# Finding the biaxial strain in the (0001) plane at which HfNb4C2N3 (R3m) reaches a set in-plane stress

For HfNb4C2N3 (R3m), find the biaxial strain in the (0001) plane at which the in-plane stress comes to 6.33 GPa within 0.70 GPa. Each run is a calculation with PBEsol in VASP. At settings other than -1.6, -0.8, +0.8 and +1.6 %, no runs are possible.

A first calculation at +1.6 % yields 7.71 GPa. So far the result is too high, and more stretching needs more tensile stress. This points to +0.8 % as the next setting. It gives 3.99 GPa. The target of 6.33 GPa lies between the results for +0.8 % and +1.6 %, which are neighbouring settings, but neither result is within the tolerance. The closest is +1.6 %, with 7.71 GPa. A straight line between the two results reaches the target at about +1.30 %.